Among 11 crystals of space group P4/mmm that contain copper, I'm looking for one whose elastic constant C44 comes to 78 GPa, within 4 GPa. Method: PET-OMat-S in UPET, one candidate per run. From earlier calculations, the volume per atom of each candidate is already known:

\begin{tabular}{lr}
\hline
candidate & volume per atom (Å³) \\
\hline
AlCu2Mo3 & 14.285 \\
Cu7Ir & 12.217 \\
TiCu2W & 14.080 \\
MgCuPBr & 18.742 \\
GaCuS2 & 15.988 \\
Ta2CuRu & 15.533 \\
Ta2AlCu & 15.884 \\
Al5FeCu4 & 12.886 \\
Al9CuAg2 & 16.282 \\
Al4Ni2CuAg & 13.315 \\
CuGeTe2 & 23.682 \\
\hline
\end{tabular}

Earlier results for crystals of space group P4/mmm that contain copper show that those with a larger volume per atom mostly have a lower elastic constant C44. That guides which candidate to try. Starting with Cu7Ir, the calculated elastic constant C44 is 90 GPa. Too high. Going to a larger volume per atom, I picked Al4Ni2CuAg (13.315 Å³), which gives 81 GPa. This crystal fits the target of 78 GPa. The search ends here.